Calculations with PET-MAD-S 1.6 in UPET are run on 10 cadmium-doped crystals, one after the other, until one has a substitution energy of 1.0 eV within 0.1 eV. For each candidate, the change in volume per atom from earlier calculations is shown in the table.

| candidate | crystal structure | defect | change in volume (%) |
|---|---|---|---|
| Sc2GaN3 | Cmc2_1 | Cd-doped, cell of 36 atoms | 1.026 |
| ZnAl4Pd | I422 | Cd-doped, cell of 24 atoms | 2.742 |
| Al3Ru2 | I4/mmm | Cd-doped, cell of 45 atoms | 1.034 |
| LiNbS3 | R-3 | Cd-doped, cell of 30 atoms | 0.713 |
| Ga3In2As5 | R3m | Cd-doped, cell of 30 atoms | -0.356 |
| ZnHgSe2 | P3m1 | Cd-doped, cell of 32 atoms | 1.468 |
| Ti4O5 | I4/m | Cd-doped, cell of 36 atoms | 2.320 |
| Li3Mg2 | P3m1 | Cd-doped, cell of 40 atoms | -1.555 |
| AlGa3SbAs3 | Amm2 | Cd-doped, cell of 32 atoms | 1.023 |
| Ti3AlC | Pm-3m | Cd-doped, cell of 35 atoms | 0.388 |

Among cadmium-doped crystals, earlier results link a larger change in volume per atom to a higher substitution energy in most cases. We use this to choose. The first candidate is Cd-doped Ti3AlC. Its substitution energy comes out at 0.7 eV. This is too low. A crystal with a larger change in volume per atom is next: Cd-doped LiNbS3, with 0.713 %. It gives 1.0 eV. That is within the tolerance, so this crystal is the one sought. The search took two runs.